Among 8 crystals of four elements, a crystal with a net spin moment per atom of 0.096 μB is sought, within a tolerance of 0.020 μB. Each candidate is calculated in turn, with PBE in PySCF 2.15.1. Prior to these calculations, all structures had been relaxed using PBEsol.

Earlier calculations provide the density of states near the Fermi level for every candidate, as given in the following table.

| candidate | DOS within 0.2 eV of the Fermi level (states/eV per atom) |
|---|---|
| SrFeSiO2 (P4/mmm) | 0.481 |
| MnFeNiPd (P4mm) | 0.626 |
| SrFeCO2 (P4/mmm) | 0.320 |
| La2AlRuO6 (P4/mmm) | 0.329 |
| Pr2CN2O2 (P-3m1) | 1.253 |
| Sr2VSbO6 (P4/mmm) | 0.240 |
| Ti4WCN4 (P3m1) | 0.582 |
| Sr2VBiO6 (P4/mmm) | 0.166 |

The choice is guided by a trend seen in earlier results for crystals of four elements: where the density of states near the Fermi level is higher, the net spin moment per atom is mostly larger as well.

The search began with SrFeCO2. Its net spin moment per atom came out as 0.336 μB. Too high. Following the rule of thumb, Sr2VBiO6 was chosen next for its lower density of states near the Fermi level of 0.166 states/eV per atom, and it gave 0.090 μB. This identifies the crystal in question, and no further candidates were examined.